To find the biaxial strain in the (001) plane that gives GaBAs2 (P-4m2) a density of 5.20 g/cm³ within 0.02 g/cm³, I ran a series of PBEsol calculations with Quantum ESPRESSO 7.5. I could run the calculations only at the following settings: -2.4, -1.2, 0, +1.2 and +2.4 %.

A first run at -1.2 % resulted in 5.45 g/cm³. It is known that stretching a crystal usually lowers its density. Because the current value was too high, this pointed to +1.2 % as the next setting, and the run there gave 5.28 g/cm³. A linear estimate from the last two results puts the target near +2.3 %. I used the closest available setting, +2.4 %, which gave 5.20 g/cm³. Since this value lies within the tolerance, no further runs were needed, and the search took three runs in total.